To find which of 10 crystals that contain gallium came to a volume per atom of 25.104 Å³, within 0.600 Å³, candidates were calculated singly in VASP with OFR2.

The mean atomic mass was already known for each candidate and is listed below.

```
candidate	mean atomic mass (u)
GaCd2AgSe4 (I-42m)	89.79
NbGaO4 (P2/c)	37.77
AlGaAg2S4 (I-4)	55.09
Ba2Al3GaO8 (P3)	39.52
GaInAs2 (P3m1)	83.60
GaP (wurtzite)	50.35
Ga2PN (P4/mmm)	46.11
AgGaS2 (P3m1)	60.43
Al2GaCd3As3Se3 (Cm)	76.88
Nb2GaInO8 (P2)	41.53
```

In earlier results for crystals that contain gallium, those with a higher mean atomic mass tended to have a larger volume per atom. Candidates were chosen with this in mind.

The calculation for Ba2Al3GaO8, the starting candidate, gave 14.953 Å³. The value lay below the target, so GaInAs2, with a higher mean atomic mass (83.60 u), followed. It gave 25.247 Å³. The crystal therefore met the requirement, and the search stopped here.